# Finding the biaxial strain in the (100) plane that gives YIn3N4 (Cmmm) a chosen volume per atom

For YIn3N4 (Cmmm), we want the biaxial strain in the (100) plane that gives a volume per atom of 13.35 Å³ within 0.03 Å³. Calculations with MACE-MPA-0 in MACE 0.3.16 settle this. Runs are possible only at the following settings: -1.5, -0.75, 0, +0.75 and +1.5 %.

At 0 %, the first result is 13.48 Å³. The current result is too high. We know that stretching a crystal usually gives it more volume, so we move to −1.5 %, and the value there is 13.22 Å³. From the last two runs, a linear estimate places the target at about −0.75 %. At −0.75 %, the nearest available setting, we obtain 13.35 Å³. This is within the tolerance, so the search ends here.